The task is to find the biaxial strain in the (0001) plane at which Si3GeSn2C4 (R3m) has a density of 5.143 g/cm³, within 0.006 g/cm³. I use PBEsol in VASP 6.6.1 for the calculations. Runs are available at -0.5, 0, +0.5 and +1 % and at no other setting.

The first calculation is at 0 %. It gives 5.105 g/cm³. The current result is too low. I use the fact that stretching a crystal usually lowers its density to choose the side, and run -0.5 %. The result is 5.146 g/cm³. The result lies within the tolerance, so I am done after two runs.